For Mg3Sb2 (P-3m1), the biaxial strain in the (0001) plane is sought at which the minimum direct gap equals 2.132 eV, with a tolerance of 0.010 eV. The values are obtained from calculations with GLLB-SC in GPAW 26.7.0. Structural relaxation preceded these calculations and was performed with r2SCAN. Only the settings -2.25, -1.5, -0.75 and 0 % are accessible to calculation.

At 0 %, the first run produces a value of 2.017 eV. A result below the target at the outermost setting leaves only one direction open for the search. The calculation proceeds to -0.75 %, which gives 2.137 eV. This agrees with the target within the tolerance, so no further calculation is required.